The aim is to locate the pressure for which RuAs2 (Pnnm) has a lattice parameter a of 5.419 Å, accurate to 0.005 Å, and MACE calculations at the MACE-MPA-0 level serve this purpose. Only the settings 0, 4, 8 and 16 GPa are accessible to the calculations, which restricts the comparison to these points.

The first run, at 4 GPa, gives 5.449 Å. The result so far was too high, and since pressure usually shortens the lattice parameters, the next run used 16 GPa, which gave 5.386 Å. On a linear estimate the target lies at about 9.7 GPa, and at 8 GPa, the nearest setting available, one obtains 5.422 Å. This lies within the tolerance, and the search ended there.